The biaxial strain in the (0001) plane that gives NbPBr (P-6m2) a chosen density

At what biaxial strain in the (0001) plane does the density of NbPBr (P-6m2) come to 5.77 g/cm³, within a tolerance of 0.01 g/cm³? Calculations with PBE+D3(BJ) in VASP are used to find out. For this question the available runs cover -1.5, -1, -0.5 and 0 % only.

A first calculation at 0 % returns 5.73 g/cm³. Given that stretching a crystal usually lowers its density, a result that is too low calls for a move toward -0.5 %. The run there gives 5.77 g/cm³. The value is close enough to the target of 5.77 g/cm³, which ends the search after two runs.